We search 11 crystals of space group Pm that contain phosphorus for a formation energy of −0.184 eV/atom within 0.010 eV/atom. The formation energy of each candidate is calculated separately with PBE in Quantum ESPRESSO. The table below gives the volume per atom of each candidate. All values come from earlier calculations.

| candidate | volume per atom (Å³) |
|---|---|
| Al2Ga2Sb2AsP | 26.0 |
| Na2PH2Cl | 18.7 |
| AlGa3In4PN7 | 14.6 |
| Ga4In2Sb3As2P | 28.2 |
| Ga2In3SbAsP3 | 26.6 |
| Al4SbAs2P | 24.4 |
| In4SbAs2P | 30.4 |
| Al2AsP | 22.2 |
| K2PH4N | 18.7 |
| Ga4SbAs2P | 24.5 |
| In8As3P5 | 27.5 |

Among crystals of space group Pm that contain phosphorus, a larger volume per atom mostly goes with a higher formation energy. This is known from earlier results. We use it to choose the next candidate.

Candidate 1 is In8As3P5. Its formation energy is −0.230 eV/atom.

Since the value is too low, Ga4In2Sb3As2P is taken next for its larger volume per atom of 28.2 Å³. The result is −0.190 eV/atom.

The crystal therefore meets the target. No further candidates were examined.